This section determines, by calculation with PBE in VASP 6.6.1, the thickness of a film with (10-10) faces that gives ZnSe (wurtzite) a mean nearest-neighbour distance of 2.4041 Å to within 0.0007 Å. At settings other than 3.5, 7, 10.5 and 14 Å, no runs could be done.

Starting at 10.5 Å, one obtains 2.4287 Å. The value lies above the target. To establish the direction of change, a further run is made at 3.5 Å, which yields 2.4040 Å. This result is close enough to the target of 2.4041 Å, so the search stops here, after two runs in total.